Calculations with PBEsol in VASP are used to identify the share of S replaced by Te that brings the volume per atom of NbAg3S4 (P-43m) to 29.51 Å³, within 0.20 Å³. Results can be obtained at 0, 25, 50 and 75 %, and at no other settings.

The first run, at 0 %, gives 26.03 Å³. A result below the target at the outermost setting leaves only one direction open for the search. The calculation proceeds to 25 %, which gives 26.92 Å³. Since the previous change was in the right direction but too small, the setting is advanced to 50 %, where the result is 28.27 Å³. Drawing a straight line through the two most recent runs gives an estimate of about 73 %. Of the available settings, 75 % lies nearest, and the run there gives 29.54 Å³. This value lies within the tolerance, and the search concludes.

The following table summarizes all runs in the order in which they were performed.

\begin{tabular}{lr}
\hline
share replaced (\%) & volume per atom (Å³) \\
\hline
0 & 26.03 \\
25 & 26.92 \\
50 & 28.27 \\
75 & 29.54 \\
\hline
\end{tabular}